Picking a crystal from crystals that contain ruthenium by its density

Goal: find which of 13 crystals that contain ruthenium comes to a density of 8.0 g/cm³, within 0.3 g/cm³. I ran r2SCAN in the unnamed plane-wave code, one candidate after another. Known mean atomic mass of the candidates:

| candidate | structure | mean atomic mass (u) |
|---|---|---|
| TaRuN | P4/nmm | 99 |
| TiRu2Ge | P4/mmm | 81 |
| Li3RuC4 | Immm | 21 |
| RuW | Cmmm | 142 |
| V2Ru3Ge2 | R3m | 79 |
| Ru8W | I4/mmm | 110 |
| K2NbRuO6 | Fm-3m | 37 |
| TiTaAlRu | P4mm | 89 |
| AlGaRu2 | P4/mmm | 75 |
| TiCuRuW | P4mm | 99 |
| MnGaRu2 | Heusler | 82 |
| IrRuO4 | I4_1md | 60 |
| Sc4AlRu3 | Im-3m | 64 |

I chose the next candidate using a trend from earlier results for crystals that contain ruthenium: where the mean atomic mass is higher, the density is mostly higher as well.

The first candidate is TiRu2Ge, and its density comes out as 9.6 g/cm³. Above the target, so I went to a lower mean atomic mass. Sc4AlRu3 (64 u) gives 6.2 g/cm³. The linear estimate from the last two points gives a mean atomic mass of about 73 u. Of the remaining crystals, AlGaRu2 comes closest at 75 u, with 9.3 g/cm³. After three runs, the search ends without a match. Going by the results so far and the rule I used to pick candidates, the crystal I am after should have a mean atomic mass between 64 u and 75 u, but none of the untried candidates falls in that range. The closest I got was AlGaRu2, at 9.3 g/cm³.